At which strain along [1-100] under uniaxial stress does Mo2SeS3 (P3m1) have a minimum direct gap of 1.20 eV, within 0.01 eV? The calculations below, done with PBE+D3(BJ) in GPAW, answer this. Runs are possible only at 0, +1.2, +2.4 and +3.6 %.

Run one, at 0 %: 1.31 eV. With the first run at the limit of the range giving a value that was too high, every remaining setting lies on one side of it. Next in line was +2.4 %, which gave 1.19 eV.

The target is met at +2.4 %, with 1.19 eV, after two runs in total. An interpolation between the runs places exactly 1.20 eV at about +2.20 %.